The aim is to find the pressure at which the density of Al2Cu3Rh3 (R-3m) equals 8.991 g/cm³ to within 0.040 g/cm³. Calculations were performed with PET-MAD-S 1.6 in UPET 0.3.1. Calculations are available only at 0, 2, 4 and 8 GPa.

A first run was made at 8 GPa. It gives 9.101 g/cm³.

It is known that pressure raises the density. As the value so far is too high, the next run used 4 GPa and yielded 8.914 g/cm³.

The results at the neighbouring settings 4 GPa and 8 GPa enclose the target of 8.991 g/cm³, and both miss it by more than the tolerance. The closest value, 8.914 g/cm³, belongs to 4 GPa. Linear interpolation places the target near 5.6 GPa.